We look for the share of Pd replaced by Pt at which FePd3 (Pmmm) has a lattice parameter a of 2.7524 Å. A deviation of up to 0.0006 Å is accepted. Each run is a PBE calculation with VASP. The list of possible settings is fixed: 0, 33.3, 50, 83.3 and 100 %. Runs at other settings are not possible.

Starting point: 33.3 %. This gives 2.7577 Å. We are above the target. With one point the direction is unclear, so the next run is at 0 %. It yields 2.7585 Å. The direction was wrong. The next run is at 50 %, on the other side, and it gives 2.7520 Å. That is within the tolerance of the target. The search ends here.

The runs above are summed up in the next table. Rows follow the order of the runs.

| share replaced (%) | a (Å) |
|---|---|
| 33.3 | 2.7577 |
| 0 | 2.7585 |
| 50 | 2.7520 |